The question here is which of 11 crystals of three elements has a Fermi velocity of 6.80 ×10⁵ m/s, within 0.20 ×10⁵ m/s. The Fermi velocity is calculated with PBEsol in GPAW, for one candidate at a time. It should be said that the structures were not relaxed in these calculations but had been relaxed beforehand with r2SCAN. The mean atomic mass is already known for every candidate and is listed in the table below.

| candidate | mean atomic mass (u) |
|---|---|
| TiMoSi (half-Heusler) | 57.3 |
| Cu2SbBr (R-3m) | 82.2 |
| CuPd2Sn (Heusler) | 98.8 |
| TiVSi2 (Pmmm) | 38.7 |
| Cd2SbBr (R-3m) | 106.6 |
| TiVGe2 (Pmm2) | 61.0 |
| Co2ReGe (Heusler) | 94.2 |
| CoCu2Sn (Heusler) | 76.2 |
| Hg2TeS (P4/mmm) | 140.2 |
| ZnPbTe2 (R-3m) | 131.9 |
| TaWMo2 (P2/m) | 139.2 |

For crystals of three elements, earlier results suggest a simple guide: a higher mean atomic mass usually comes with a higher Fermi velocity. The choice of candidates follows this rule. The search starts with TiMoSi, and the result is 2.21 ×10⁵ m/s. Being too low, this points towards a higher mean atomic mass. The candidate Cd2SbBr, with a mean atomic mass of 106.6 u, gives 7.01 ×10⁵ m/s. On a linear estimate from the last two results, the target corresponds to a mean atomic mass of roughly 104.4 u. The closest remaining candidate is CuPd2Sn, at 98.8 u, which yields 9.16 ×10⁵ m/s. The result for CuPd2Sn has moved away from the target, against the rule of thumb, so the mean atomic mass cannot be all that counts. The search nevertheless goes on. To bring the result down, a crystal with a lower mean atomic mass is chosen, namely TiVGe2 at 61.0 u, and it yields 3.88 ×10⁵ m/s. Joining the last two results by a straight line suggests a mean atomic mass of about 81.9 u for the target. Among the crystals not yet calculated, Cu2SbBr, with 82.2 u, lies nearest, and its result is 6.91 ×10⁵ m/s. This is the crystal that was sought, and the search ends here.